# Shortest interatomic distance of ZnGeP2 (chalcopyrite) as a function of uniaxial strain along z

At which uniaxial strain along z does the shortest interatomic distance of ZnGeP2 (chalcopyrite) come to 2.324 Å, within 0.001 Å? Runs with PBEsol in the unnamed plane-wave code were made to find out. Runs were possible only at the following settings: -3, -2.25, -1.5, -0.75 and 0 %.

The run at -2.25 % came first and gave 2.316 Å. Because stretching a crystal usually moves its atoms apart and the value so far was too low, the setting -1.5 % was tried next. It gave 2.322 Å.

The right way, but not far enough: a run at -0.75 %, further along, gave 2.328 Å. No setting met the tolerance. The target of 2.324 Å lay between the results for the neighbouring settings -1.5 % and -0.75 %, but neither was close enough. The closer of the two was -1.5 %, with 2.322 Å. A straight line between the two results reached the target at about -1.25 %.